I now ask what biaxial strain in the (100) plane brings the density of Ga2InSb3 (I-4m2) to 5.702 g/cm³, allowing a tolerance of 0.020 g/cm³. To find out, I carried out a series of PET-OMAD-S+D3(BJ) calculations in UPET. Calculations are available only at the following settings: -1.2, 0, +1.2 and +2.4 %.

At +2.4 %, the starting point, the result is 5.659 g/cm³. The search has so far produced a value that is too low. As stretching a crystal usually lowers its density, the setting to try next is 0 %. Its result is 5.835 g/cm³. The target thus lies between the results at 0 % and +2.4 %, so I tried +1.2 %, which lies between them. It gives 5.747 g/cm³. Since the results for +1.2 % and +2.4 % enclose the target of 5.702 g/cm³ and no setting lies between these two, the search cannot go further, although neither result is within the tolerance. A linear estimate puts the target at about +1.8 %. The best available setting is +2.4 %, with 5.659 g/cm³.